**The pressure at which Mo (bcc) attains a given Fermi velocity**

To determine the pressure at which Mo (bcc) attains a Fermi velocity of 8.363 ×10⁵ m/s, within 0.030 ×10⁵ m/s, a series of PBE calculations was carried out in Quantum ESPRESSO. Calculations are available only at 0, 5, 10 and 20 GPa, so the search is confined to these settings.

The first calculation, at 0 GPa, gives 7.824 ×10⁵ m/s. With the first run placed at one end of the range of settings and its result too low, the remaining candidates all lay on one side, and the following run, at 10 GPa, gave 8.102 ×10⁵ m/s. A linear estimate based on the two most recent runs places the target near 19.4 GPa, so the next calculation is made at 20 GPa, the closest available setting. It yields 8.344 ×10⁵ m/s. At 20 GPa, with 8.344 ×10⁵ m/s, the target of 8.363 ×10⁵ m/s is met after three runs in total.